Screening crystals that contain indium by shear modulus

Which of 12 crystals that contain indium has a shear modulus of 91 GPa, within 5 GPa? We calculated the shear modulus for one candidate at a time with PET-OMat-S in UPET.

Earlier calculations give the formation energy of each candidate:

```
candidate	structure	formation energy (eV/atom)
AlIn5As3N3	P3m1	0.04
Al6InN7	R-3m	-0.99
InFe2Co4Ge	P4/nmm	-0.06
In4SbAsP2	Amm2	-0.17
In5Sb3N2	R3m	0.27
Ga3InSb4	Amm2	-0.12
Al4InN5	Immm	-0.84
YInN2	C2/m	-0.76
Ga3In2SbAs4	Cm	-0.24
ScInN2	P4/nmm	-0.82
Y2Sc2InN5	R3m	-1.41
GaInCdSiAs4	I-4	-0.19
```

For crystals that contain indium, earlier results show that a higher formation energy mostly goes with a lower shear modulus. The choice of candidate follows this. For Ga3In2SbAs4, the first candidate, the shear modulus is 29 GPa. Below the target, hence a lower formation energy: ScInN2, with -0.82 eV/atom, gives 108 GPa. From the last two runs, a linear estimate points to a formation energy of about -0.70 eV/atom. YInN2, with -0.76 eV/atom, is closest among the rest and yields 89 GPa. So this is the one, and the search is complete after three runs.